Target: a Grüneisen parameter of 1.179 for GeTe (R3m), within 0.005. Setting: pressure. Method: PBEsol in VASP. Runs can be done only at 0, 1.5, 3 and 4.5 GPa, and at no other settings.

Run one is at 3 GPa and comes out at 1.220.

That is above the target, and a single run does not show which way to move, so a second run is made at 0 GPa. It gives 1.124.

A linear estimate from the last two runs points to about 1.7 GPa. The closest setting we can use is 1.5 GPa, and it gives 1.176.

That is within tolerance of the target, so the search stops here after three runs.

The table below lists every run described above, in the order in which it was made.

<table>
<tr><th>pressure (GPa)</th><th>Grüneisen parameter at 300 K</th></tr>
<tr><td>3</td><td>1.220</td></tr>
<tr><td>0</td><td>1.124</td></tr>
<tr><td>1.5</td><td>1.176</td></tr>
</table>